## Selecting from crystals that contain tellurium by target density

Among 15 crystals that contain tellurium, the task is to find a crystal whose density is 6.0 g/cm³ to within 0.2 g/cm³. The density is calculated with r2SCAN, in VASP 6.6.1, candidate by candidate.

The table gives the known mean atomic mass for every candidate.

```
candidate            mean atomic mass (u)
Ba2SrTeO6 (R-3)                      58.6
Zn3SnTe4 (P4/mmm)                   103.2
Pb4TeSe2S (Pmmm)                    143.3
Pb6Te3Se2S (C2/m)                   151.3
ZnInBiTe (R3m)                      129.2
CdHg3Te3Se (Cm)                     147.0
SrCa2Te3 (Immm)                      91.8
Pb8TeSe6S (P2/m)                    143.2
Cd2HgTe2S (P3m1)                    118.8
Mg4Te3Se (P-43m)                     69.9
Cs8TeSeS2 (C2/m)                    111.2
Hg4Te3Se (I-42m)                    158.0
AlAgHg2Te4 (I-42m)                  130.8
Cd3HgPb2Te4Se2 (Cm)                 135.0
Nb3Ag2TeS6 (Amm2)                    67.9
```

For crystals that contain tellurium, earlier data link a higher mean atomic mass to a higher density in most cases, and this steers the selection.

A first calculation, for SrCa2Te3, gives 4.4 g/cm³. As the value is below the target, ZnInBiTe is chosen next for its higher mean atomic mass of 129.2 u. It yields 6.4 g/cm³. A straight line through the last two results puts the target at a mean atomic mass of about 121.7 u. Of those left, Cd2HgTe2S comes nearest (118.8 u) and gives 6.2 g/cm³. The result is close enough to the target, and the search among crystals stops here.